Question: which of 9 films with (010) faces has an ionisation energy of 5.351 eV, within 0.030 eV? We calculate the ionisation energy with HSE06@PBE in GPAW 26.7.0, one candidate at a time. The geometries come from an earlier relaxation with r2SCAN, not from the method used for the values. For every candidate, the band gap is available from earlier calculations. They are listed below.

| candidate | crystal structure | film | band gap (eV) |
|---|---|---|---|
| SiGe(010) | Cm | 5.9 Å, H-capped | 2.12 |
| PbSO3(010) | P2_1/m | 5.3 Å | 4.43 |
| NaHO(010) | P2_1/m | 6.7 Å | 4.29 |
| Si4GeSn(010) | Imm2 | 18.0 Å, H-capped | 0.93 |
| PbSnS2(010) | Amm2 | 10.3 Å | 1.53 |
| TlBS3(010) | P2_1/c | 17.6 Å | 2.72 |
| GaAlSb2(010) | Pmc2_1 | 15.0 Å | 1.16 |
| GeSnTe2(010) | Cm | 10.7 Å | 0.94 |
| AlB3P2N2(010) | Cm | 7.6 Å | 1.65 |

The choice is guided by earlier results for films with (010) faces, in which a larger band gap mostly meant a higher ionisation energy. AlB3P2N2(010) first. Its ionisation energy is 5.302 eV. The result is below the target, so we move to a larger band gap. SiGe(010) has 2.12 eV and gives 5.067 eV. SiGe(010) moves us away from the target instead of toward it. The band gap alone does not settle it. We go on searching. Since that is too low, we pick a crystal with a larger band gap, namely TlBS3(010) at 2.72 eV. It gives 5.339 eV. That fits, so the search stops with this crystal after three runs.